For B3AsN2 (I-4m2), we searched for the strain along [100] under uniaxial stress at which the mean nearest-neighbour distance equals 1.674 Å to within 0.001 Å, using PBEsol as implemented in VASP. Only the settings -3, -2, -1 and 0 % are accessible in these calculations.

At −1 %, the first calculation yields 1.691 Å. At this point the value is too high. It is known that stretching a crystal usually moves its atoms apart. Following this, we chose −2 %, which gives 1.683 Å. A straight line through the last two runs reaches the target at about −3.1 %. The nearest available setting is −3 %, which gives 1.675 Å. That result lies within the tolerance, so the search stops after three runs.

Each run mentioned in the text appears in the table below, arranged in the order of calculation.

| strain (%) | mean nearest-neighbour distance (Å) |
|---|---|
| −1 | 1.691 |
| −2 | 1.683 |
| −3 | 1.675 |